Tuning the mean nearest-neighbour distance of AlGaPN (Pmm2) by strain along [100] under uniaxial stress

For AlGaPN (Pmm2), the strain along [100] under uniaxial stress is sought at which the mean nearest-neighbour distance equals 2.0685 Å to within 0.0004 Å. The runs are done with MACE-MPA-0 in MACE 0.3.16. The available settings are limited to -1, -0.5, 0, +0.5 and +1 %.

The run at 0 % comes first and gives 2.0708 Å.
So far the value was too high. The next setting, -0.5 %, lies on the side indicated by the fact that stretching a crystal usually moves its atoms apart. Its result was 2.0687 Å.
The value is close enough to the target, so no further run is needed. The search took two runs.